Finding a crystal with a given bulk modulus among crystals of space group Pa-3

The question was which of 9 crystals of space group Pa-3 came to a bulk modulus of 129.16 GPa, within 3.00 GPa. Candidates were calculated one after the other with rev-vdW-DF2 in VASP 6.6.1. Known from previous calculations, the mean nearest-neighbour distance of the candidates was as follows.

```
candidate,mean nearest-neighbour distance (Å)
TiSe2,2.587
MgSe2,2.516
WS2,2.421
HfTe2,2.900
WSe2,2.552
RuSe2,2.485
TiTe2,2.801
TiS2,2.453
RuS2,2.266
```

The next candidate was chosen using earlier results for crystals of space group Pa-3, in which a larger mean nearest-neighbour distance mostly came with a lower bulk modulus.

The first crystal calculated was TiTe2, with a result of 69.20 GPa.

Too low, so a crystal with a smaller mean nearest-neighbour distance was taken next: WSe2 (mean nearest-neighbour distance 2.552 Å). It gave 128.99 GPa.

Its result lay within the tolerance, so this was the crystal looked for. The search ended after two runs.